### Looking among crystals of two elements for one with the wanted maximum zone-centre phonon frequency without LO shift

Among 9 crystals of two elements, I looked for one with a maximum zone-centre phonon frequency without LO shift of 540.74 cm⁻¹ to within 9.00 cm⁻¹. The calculations were done with WC in Quantum ESPRESSO, one candidate at a time. Earlier calculations give the volume per atom for every candidate, as follows:

| candidate | volume per atom (Å³) |
|---|---|
| ZnIn2 (fluorite) | 22.990 |
| InAs (wurtzite) | 28.260 |
| HgO (zinc blende) | 17.716 |
| NbC (rock salt) | 11.074 |
| Al2Co (antifluorite) | 14.684 |
| PbTe (NiAs type) | 33.981 |
| NiSi2 (fluorite) | 13.144 |
| YZn (CsCl type) | 21.741 |
| KBr (rock salt) | 35.559 |

In earlier results for crystals of two elements, the ones with a larger volume per atom were mostly the ones whose maximum zone-centre phonon frequency without LO shift was lower, and that guided the order of the search.

1. The first calculation, for InAs, gave 211.31 cm⁻¹.
2. That is too low, so the next candidate has a smaller volume per atom: NiSi2, with 13.144 Å³. It gave 326.45 cm⁻¹.
3. Too low, so the search moved to a smaller volume per atom. The next candidate, NbC with 11.074 Å³, gave 535.04 cm⁻¹.

Since that is close enough to 540.74 cm⁻¹, this crystal is the one the search was meant to find, and the search ends after three runs.